The task is to find the thickness of a film with (11-20) faces at which GaAlAs2 (P3m1) has an ionisation energy of 5.31 eV, to within 0.02 eV. The calculations use PBEsol in GPAW 26.7.0. Only the following settings are available for runs: 4, 6, 8 and 10 Å.

At 4 Å, the starting point, the result is 5.66 eV. The result at the extreme setting exceeds the target, which leaves settings on a single side. Of these, 8 Å is the next to run, and it returns 5.39 eV. We moved in the right direction, but not far enough. The next run, at 10 Å, gives 5.31 eV. We have reached the target of 5.31 eV within the tolerance, which ends the search.

The table below lists every run described above, in the order in which it was carried out.

```
thickness (Å)  ionisation energy (eV)
4                                5.66
8                                5.39
10                               5.31
```